This section determines the number of layers at which MoS2 (P6_3/mmc) attains a band gap of 1.91 eV, with a tolerance of 0.01 eV. All runs use non-SCC DFTB+LJ in DFTB+ 25.1. The calculations start from structures relaxed with another method, PBE+D3(BJ). The available runs are limited to 1, 2, 3 and 4 layers.

Starting at 3 layers, we obtain 1.94 eV.

The value exceeds the target. To learn the direction, we try 4 layers, which gives 1.91 eV. This value is close enough to the target of 1.91 eV. No further run is needed.